# Finding a crystal with the required density of states near the Fermi level among crystals that contain samarium

Problem: which of the 10 crystals that contain samarium has a density of states near the Fermi level of 1.4 states/eV per atom, to within 0.1 states/eV per atom? The density of states near the Fermi level is calculated with PBEsol in VASP, one candidate at a time. We begin with the volume per atom of each candidate, known from earlier calculations.

| candidate | volume per atom (Å³) |
|---|---|
| SmGa2FeNi (I-4m2) | 16.534 |
| SmCdPd (P-62m) | 22.236 |
| SmCd (CsCl type) | 27.714 |
| SmLuTe2 (R-3m) | 28.807 |
| SmBi (rock salt) | 33.281 |
| Sm2TeO2 (I4/mmm) | 19.761 |
| SmNiO3 (cubic perovskite) | 10.371 |
| SmCrGe3 (P6_3/mmc) | 17.768 |
| SmCo2Ge2 (I4/mmm) | 15.868 |
| SmVO3 (cubic perovskite) | 10.970 |

Earlier results suggest that, for crystals that contain samarium, a larger volume per atom usually comes with a higher density of states near the Fermi level, so we choose accordingly.

1. We begin with SmCrGe3, which gives 2.3 states/eV per atom.
2. The value is too high. Moving to a smaller volume per atom, SmNiO3 (10.371 Å³) gives 1.4 states/eV per atom.

We have found the crystal matching 1.4 states/eV per atom, after two runs.